Target: a transverse speed of sound of 5.508 km/s within 0.100 km/s, among 14 crystals of three elements. Each candidate is calculated in turn with HSE06 in the unnamed code. Known volumes per atom of the candidates, taken from earlier calculations, are listed below.

```
candidate     structure  volume per atom (Å³)
VMoSi4             C2/m                  12.9
Ti7NbC4             R3m                  13.3
TaW2Mo3          P4/mmm                  15.9
YScO3            Pmn2_1                  11.6
Al3Rh2Ru         P4/mmm                  13.1
VMo3N4            P-3m1                   9.5
ZnGeP2            P-4m2                  20.1
InAuSn     half-Heusler                  24.5
Ta2AlRu3         P4/mmm                  14.8
LuSiO              R-3m                  16.4
TiMoN              Imma                  11.8
ZrCoGe2          P4/nmm                  15.8
MgAs2O6            C2/m                  12.6
Ta3NbB4           Pm-3m                  12.0
```

For crystals of three elements, earlier results link a larger volume per atom mostly to a lower transverse speed of sound. The choice of candidates follows this.

TiMoN first. Its transverse speed of sound comes out as 3.749 km/s.

Since the target is undershot, the next candidate is VMo3N4, whose volume per atom is smaller at 9.5 Å³, and it returns 5.455 km/s.

Close enough to 5.508 km/s, so this is the crystal sought.